Working out the volume per atom needed for a given pressure in In (diamond)

We used the unnamed code with BLYP to work out which volume per atom gave In (diamond) a pressure of -1.2 GPa, allowing 0.1 GPa either way. Only the settings 37.65, 39.361, 41.073, 42.784, 44.495, 46.206 and 47.918 Å³ are admissible for the calculations.

The first run, at 39.361 Å³, gave 1.2 GPa. Since a smaller volume means a higher pressure, and our value was too high, we went to 42.784 Å³ next. It came out at 0.0 GPa. The linear estimate from the last two runs put the target at about 46.2 Å³, so we went to 46.206 Å³, the nearest available setting. That gave -0.9 GPa. Joining the last two results with a straight line pointed to about 47.3 Å³ for the target. The run at 47.918 Å³, the nearest available setting, gave -1.2 GPa. The run at 47.918 Å³ gave -1.2 GPa, which met the target of -1.2 GPa. In all we had made four runs.